The share of W replaced by Mo at which WS3 (P4/ncc) reaches a target volume per atom

At which share of W replaced by Mo does the volume per atom of WS3 (P4/ncc) come to 23.949 Å³, within 0.020 Å³? We determine this with rev-vdW-DF2 in VASP. The available settings are 0, 25, 50, 75 and 100 %, and no others.

The search begins at 25 %, where the result is 24.066 Å³. The value is too high. With only one run we cannot tell the direction, so we try 50 % as well and obtain 23.962 Å³. The result meets the target within the tolerance, and the search stops after two runs.